Search for the number of layers that yields a target minimum direct gap in HfS2 (CdI2 type)

The number of layers required for the minimum direct gap of HfS2 (CdI2 type) to reach 1.708 eV, within a tolerance of 0.006 eV, is located by a series of LDA runs in PySCF. All calculations were carried out on structures previously relaxed with PBE+D3(BJ). Calculations were restricted to 1, 2, 3 and 4 layers.

A value of 1.812 eV results from the initial calculation at 2 layers.

This exceeds the target, and with only one run available the direction of change is unknown. A run at 1 layer gives 1.839 eV.

As the value moved away from the target, the search is turned around, and the next run at 3 layers yields 1.752 eV.

Proceeding further in the same direction, a calculation at 4 layers is performed and gives 1.711 eV.

The search is concluded at 4 layers, where 1.711 eV meets the target. Four runs were performed in total.